Among 9 films that contain niobium, a crystal with a surface energy of 0.4 J/m², within 0.1 J/m², was sought by calculating the surface energy of one candidate after another with CHGNet 0.3.0 in the chgnet package.

For each candidate, the mean nearest-neighbour distance had already been calculated. These values are as follows.

```
candidate      crystal structure    film  mean nearest-neighbour distance (Å)
LiNbS2(11-20)           P6_3/mmc   8.3 Å                                 2.46
NbPS(001)                   Immm  18.0 Å                                 2.48
NbCrN(100)                P4/nmm   6.0 Å                                 2.04
NbGaO4(001)                 C2/m  18.9 Å                                 1.91
NbN(10-10)             NiAs type   5.1 Å                                 2.13
Nb2O5(010)                  Pmmn  12.9 Å                                 1.89
NbO(110)                   Pm-3m   6.9 Å                                 2.00
Nb2AsP(010)                 Imm2   5.1 Å                                 2.55
NbReSi(10-10)              P-62m  17.7 Å                                 2.54
```

Earlier results for films that contain niobium show that those with a larger mean nearest-neighbour distance mostly have a higher surface energy, and this trend guided the choice.

The first candidate is NbCrN(100), whose surface energy comes out as 1.6 J/m².

The value being too high, the search turns to Nb2O5(010), which has a smaller mean nearest-neighbour distance (1.89 Å). Its calculated value is 0.4 J/m².

This crystal is therefore the one that was sought, and the search ended there.